At which pressure does the mean nearest-neighbour distance of Na2ScBiSb (P4/nmm) come to 3.0208 Å, within 0.0030 Å? I tried to answer this with PET-OMAD-S calculations in UPET 0.3.1. I could only run the calculations at 0, 0.5, 1, 1.5 and 2 GPa, so the answer has to come from those settings.

My first run, at 2 GPa, gives 2.9871 Å. So far the value was too low. It is well established that pressure usually brings the atoms closer together, so the next setting to try was 1 GPa, and it gave 3.0095 Å. Drawing a straight line through the last two results, I expect the target near 0.50 GPa. I ran the closest available setting, 0.5 GPa, and got 3.0227 Å. That result lies within the tolerance, so three runs were all it took.